This exercise looks for a band gap of 2.39 eV, within 0.09 eV, among 11 crystals that contain zinc. Candidates are run one after the other with SOGGA in VASP.

For each candidate the mean nearest-neighbour distance is already known from previous calculations, as shown below.

| candidate | structure | mean nearest-neighbour distance (Å) |
|---|---|---|
| Zn3Se2S | P3m1 | 2.38 |
| ZnTe | wurtzite | 2.62 |
| ZnCdTeSe | Pmm2 | 2.55 |
| Zr4Ti4ZnAg3 | I4mm | 2.80 |
| TaZn2N3 | Cmc2_1 | 1.95 |
| Mg2Zn3TeSe4 | R3m | 2.49 |
| ZnIn2SnSb4 | I-42m | 2.70 |
| ZnIn2SnSb4 | Pmm2 | 2.72 |
| Zn2CdSeS2 | I-4m2 | 2.38 |
| Zn2BeSeS2 | I-4m2 | 2.24 |
| Zn3BeSeS3 | R3m | 2.21 |

Earlier results for crystals that contain zinc show that those with a larger mean nearest-neighbour distance mostly have a smaller band gap. This guides the choice of the next candidate. We start with ZnTe and obtain a band gap of 1.35 eV. This is too low, so the next candidate has a smaller mean nearest-neighbour distance: Zn3Se2S, with 2.38 Å. It gives 1.39 eV. The value is too low. Zn3BeSeS3, with a smaller mean nearest-neighbour distance of 2.21 Å, comes next and gives 2.35 eV. This crystal is the one that was looked for, and the search ends.